Calculations with revTPSS in VASP 6.6.1, one candidate at a time, are used to find which of 12 crystals of space group Cm has a volume per atom of 14.9 Å³, allowing 0.8 Å³.

Each candidate comes with a known mean atomic mass, collected in the table below.

| candidate | mean atomic mass (u) |
|---|---|
| Pb2TeSe | 155 |
| Ga3InAsP3 | 61 |
| Al2Ga2InAs5 | 68 |
| ZrWMoO8 | 45 |
| SiGe4Sn5 | 91 |
| BeCd4Te3Se2 | 100 |
| Sc2HfGeO7 | 41 |
| Ti8Si5Ge3 | 46 |
| Al5InN6 | 28 |
| Pb6TeSe3S2 | 139 |
| Y2AlIn3N6 | 53 |
| Ge3Sn5Pb2 | 123 |

Among crystals of space group Cm, the mean atomic mass and the volume per atom tend to rise together in earlier results, so a higher mean atomic mass points to a larger volume per atom. This helps decide where to look.

The calculation begins with Al2Ga2InAs5 and returns 23.9 Å³.

That is too high, so the next candidate should have a lower mean atomic mass: Al5InN6, with 28 u. It gives 11.3 Å³.

Following a straight line through the last two points leads to a mean atomic mass of about 39 u. The best match left is Sc2HfGeO7, with 41 u, and the calculation returns 13.8 Å³.

Joining the last two results with a straight line points to a mean atomic mass of about 47 u. Among those still untried, Ti8Si5Ge3 (46 u) is nearest, and its result is 15.0 Å³.

This is within the tolerance of the target value, so this crystal is the answer.